**Search for a specified effective hole mass in crystals of space group C2/m**

Using r2SCAN+rVV10 in VASP 6.6.1, we calculate the effective hole mass of 10 crystals of space group C2/m one by one until a value of 1.449 mₑ, within 0.060 mₑ, is found. All structures used here were relaxed beforehand with r2SCAN. The following table lists the minimum direct gap of the candidates, taken from earlier calculations.

```
candidate  minimum direct gap (eV)
YSc6InN8                      0.78
La2LuAlO6                     4.37
LuYSi2O7                      5.24
TiGe3O8                       2.41
La2YAlO6                      4.69
KHgS                          1.33
La2AlBiO6                     3.34
La2ScAlO6                     4.55
Y2Si2Se7                      1.39
Mg2TaN3                       1.89
```

For crystals of space group C2/m, earlier results indicate that the effective hole mass is mostly larger where the minimum direct gap is larger. This trend guides the search. Mg2TaN3 is calculated first and gives an effective hole mass of 0.512 mₑ. This is below the target, so a crystal with a larger minimum direct gap is next: La2LuAlO6, with 4.37 eV. It gives 1.378 mₑ. A straight line through the two most recent results meets the target at a minimum direct gap near 4.57 eV. The nearest remaining candidate, La2ScAlO6 with 4.55 eV, gives 1.450 mₑ. With a result matching 1.449 mₑ, this crystal is the one sought, identified after three runs.